Tuning the lattice parameter c of ZrZnAl2N4 (Pm) by pressure

This search looks for the pressure that gives ZrZnAl2N4 (Pm) a lattice parameter c of 5.43 Å, within 0.01 Å. All runs use PBEsol in VASP. The available settings are 0, 3, 6 and 9 GPa. No others can be run.

Starting point: 9 GPa. Result: 5.39 Å. The value so far is too low. It is known that pressure usually shortens the lattice parameters. So the next setting is 6 GPa. It gives 5.43 Å. This lies within the tolerance. The search ends.